Among 12 crystals of space group C2, a crystal is sought whose minimum direct gap equals 1.166 eV to within 0.200 eV. Candidates are calculated one after the other with LDA in VASP.

The mean nearest-neighbour distance of each candidate is known from earlier calculations and is listed below.

```
candidate	mean nearest-neighbour distance (Å)
CO2	1.3762
SnO2	1.9370
Si2GeO6	1.6311
Si2CO6	1.4789
ZnGe2SnO7	1.8118
ZrHf2Si2SnO12	1.7533
Mg5CdTe6	2.8683
SiO2	1.6129
TiSi3O8	1.6284
MgGe2SnO7	1.8171
Si3Ge3N8	1.7544
GeO2	1.7600
```

Within crystals of space group C2, earlier results show a smaller minimum direct gap mostly accompanying a larger mean nearest-neighbour distance, which guides the selection.

1. For ZnGe2SnO7, the first candidate, the calculated minimum direct gap is 2.186 eV.
2. Since the value is too high, a candidate with a larger mean nearest-neighbour distance follows, namely SnO2 with 1.9370 Å. The calculation gives 2.367 eV.
3. The value obtained for SnO2 departs from the target rather than approaching it. This shows that the mean nearest-neighbour distance is not the only relevant factor, and further candidates are considered. With the value too high, Mg5CdTe6 is chosen next for its larger mean nearest-neighbour distance of 2.8683 Å. Its result is 1.132 eV.

This crystal is the one looked for, and no further candidates need to be examined.